# The volume per atom of Zr2InS3 (P-3m1) as a function of pressure

The question here concerns Zr2InS3 (P-3m1): for what pressure is its volume per atom equal to 21.8 Å³, within 0.1 Å³? I address it with PBE, as implemented in Quantum ESPRESSO. The available data are limited to the settings 0, 0.5, 1 and 1.5 GPa.

A first calculation at 0 GPa yields 22.1 Å³. The search has so far produced a value that is too high. As pressure lowers the volume per atom, the setting to try next is 1 GPa. Its result is 21.5 Å³. Drawing a straight line through the two most recent points, I expect the target at about 0.50 GPa. The nearest setting I can use is 0.5 GPa, giving 21.8 Å³. This lies within the tolerance of the target, so I end the search here, after three runs.